What pressure puts the lattice parameter a of AlRu2Mo (Heusler) at 5.9906 Å? Within 0.0030 Å is good enough. We try settings one by one with PBEsol in VASP 6.6.1. We can't pick any setting we like. We can run at 0, 3, 6 and 9 GPa, and only there.

We start at 0 GPa. That gives 6.0555 Å. Right now we are too high. Here is the physics: pressure usually shortens the lattice parameters. That points to 6 GPa. The result is 6.0123 Å. A linear estimate from the last two runs says about 9.0 GPa. Closest available is 9 GPa. It gives 5.9922 Å. That is inside the tolerance. We end the search after three runs.